### Which of the crystals of two elements has the effective electron mass we want?

There are 14 crystals of two elements to choose from, and the target is an effective electron mass of 0.305 mₑ, within 0.050 mₑ. Each candidate gets its own r2SCAN+D4 calculation in VASP 6.6.1.

The table below lists the band gap of each candidate, taken from earlier calculations.

```
candidate     structure  band gap (eV)
GaSb        zinc blende           0.49
Bi2Te3             R-3m           0.74
GaAs           wurtzite           1.03
P2O3              Fd-3m           4.55
CdAs2            I4_122           0.61
Bi2Se3             R-3m           0.66
Li2Se      antifluorite           3.45
AlN            wurtzite           5.00
MgO           rock salt           5.80
Sb2S3              R-3m           0.58
AlP            wurtzite           2.29
NaF           rock salt           7.44
GaN            wurtzite           2.37
La2O3             P-3m1           4.24
```

A useful pattern holds for crystals of two elements in earlier results: a larger band gap mostly comes with a larger effective electron mass. A calculation for CdAs2 opens the search and yields 0.219 mₑ. Since the value is below the target, GaAs follows, its band gap of 1.03 eV being larger. It returns 0.059 mₑ. The result for GaAs moved away from the target, against the rule of thumb, so band gap is not all that counts. The search goes on. To bring the value up, a crystal with a larger band gap is chosen: AlP, at 2.29 eV. It gives 0.319 mₑ. This is the crystal the search was looking for, found after three runs.